We want to find the biaxial strain in the (100) plane at which Sr2TiO4 (I4/mmm) has a volume per atom of 13.48 Å³, give or take 0.03 Å³. The runs use PBEsol in SIESTA 5.4.2. Calculations are possible at -1.5, -0.75, 0, +0.75 and +1.5 %, and at no other settings.

Running at +0.75 % first, we obtain 13.61 Å³. So far the value is too high, and stretching a crystal usually gives it more volume. That points to -0.75 % as the next setting, and it gives 13.32 Å³.

A straight line through the last two runs reaches the target at about +0.08 %. The nearest available setting is 0 %, which gives 13.46 Å³. Since the value is within the tolerance, the workflow stops at this point.